The question addressed here is the pressure needed for the lattice parameter a of AlGaNi6 (P4/mmm) to reach 3.499 Å within 0.001 Å. It is answered by PBEsol calculations run in VASP 6.6.1. Calculations are available only at 0, 1.5, 3 and 4.5 GPa.

Beginning at 0 GPa, the calculation returns 3.523 Å.

So far the value is too high. It is known that pressure usually shortens the lattice parameters. The next run accordingly used 1.5 GPa and obtained 3.515 Å.

A linear estimate from the last two runs places the target near 4.5 GPa. The closest setting that can be used is 4.5 GPa, and it yields 3.499 Å.

With this result inside the tolerance, the search is complete.